The search covers 10 crystals of space group I-4m2 that contain phosphorus and seeks an elastic constant C33 of 87.4 GPa, within 1.0 GPa. The elastic constant C33 of each candidate is calculated separately with PBEsol in the unnamed plane-wave code. Earlier calculations provide the formation energy for all candidates. These values are collected below.

| candidate | formation energy (eV/atom) |
|---|---|
| Al2InAs2P | −0.38 |
| AlIn4As3P2 | −0.24 |
| AlGa2In2P5 | −0.34 |
| GaIn2Sb2P | −0.10 |
| Al2CuPSe2 | −0.59 |
| AlGa4P5 | −0.44 |
| Ga2CuPS2 | −0.53 |
| Ga2InP3 | −0.32 |
| In5As2P3 | −0.20 |
| Ga2CuPSe2 | −0.43 |

For crystals of space group I-4m2 that contain phosphorus, earlier results indicate that the formation energy and the elastic constant C33 mostly move in opposite directions: a higher formation energy tends to accompany a smaller value of elastic constant C33. The choice of candidates follows this. First, GaIn2Sb2P is calculated, giving an elastic constant C33 of 77.1 GPa. Because the result is too low, In5As2P3 is calculated next. Its formation energy of −0.20 eV/atom is lower, and it yields 87.4 GPa. This is the crystal that was looked for, and the search ends.